### Target in-plane stress for MoN (NiAs type): a search over biaxial strain in the (11-20) plane

Using VASP 6.6.1 with PBEsol, the search determines the biaxial strain in the (11-20) plane at which the in-plane stress of MoN (NiAs type) equals 12.6 GPa, within a tolerance of 1.0 GPa. Runs are possible only at the following settings: -1.6, -0.8, +0.8 and +1.6 %.

Starting at -0.8 %, the workflow obtains -6.3 GPa. It is known that more stretching needs more tensile stress. With the value so far too low, the workflow continues on the side this indicates and calculates +0.8 %, which yields 6.2 GPa.

Drawing a straight line through the two most recent results puts the target near +1.62 %, so the next run uses the closest available setting, +1.6 %, and obtains 12.1 GPa. With this, the target of 12.6 GPa is met within the tolerance, and no further runs are needed.